The goal: among 10 crystals of space group P-4m2, find an effective hole mass of 0.166 mₑ. Within 0.007 mₑ is fine. The effective hole mass comes from GLLB-SC, run in GPAW 26.7.0, candidate by candidate. We didn't relax the structures in this step. They'd been relaxed with PBEsol before. First, the minimum direct gap of each candidate. These come from earlier calculations.

```
candidate   minimum direct gap (eV)
CdZnS2                        2.811
GaAlP2                        2.665
ZnCd2HgSe4                    0.873
AlGa2InP4                     2.396
AlBAs2                        1.145
Si7Ge8Sn                      0.577
ZnCd2HgS4                     1.777
Cd2SeS                        1.815
GaAl3As4                      2.469
ZnCd2HgTe4                    0.889
```

In crystals of space group P-4m2, earlier results link the two. A larger minimum direct gap mostly means a larger effective hole mass. We let that steer the choice. The first run is GaAlP2, and it gives 0.317 mₑ. The value is too high, so we move to a smaller minimum direct gap. We take AlBAs2 (1.145 eV) and get 0.240 mₑ. Too high. So next we want a smaller minimum direct gap. That's Si7Ge8Sn, at 0.577 eV. It gives 0.163 mₑ. Good. This is the crystal we wanted.